Selecting from crystals of space group R3m by volume per atom

We seek a crystal among 11 crystals of space group R3m with a volume per atom of 14.439 Å³, within 0.800 Å³. The volume per atom is computed for one candidate at a time. The calculations use PBE in VASP. Below, each candidate appears with its known mean atomic mass.

| candidate | mean atomic mass (u) |
|---|---|
| Li4CuAgAs2 | 44 |
| Rb3KSeS4 | 56 |
| LaFeS3 | 58 |
| Ba2Ca3Al8Fe | 48 |
| MgZn4S5 | 45 |
| Al3In2Sb4P | 83 |
| InCu2BiSb2 | 116 |
| HfVCN | 64 |
| ZnSiBi2 | 128 |
| Zn2TeS | 73 |
| LiFe3Co3Si4 | 42 |

Earlier results for crystals of space group R3m show a pattern. Those with a higher mean atomic mass mostly have a larger volume per atom. This guides the choice. The search begins with MgZn4S5. It gives 20.745 Å³. This is too high. So a crystal with a lower mean atomic mass comes next. That is LiFe3Co3Si4, with a mean atomic mass of 42 u. It gives 11.602 Å³. The result lies below the target. So we move to a higher mean atomic mass. Li4CuAgAs2, with 44 u, gives 14.678 Å³. That is the crystal we wanted. The search took three runs.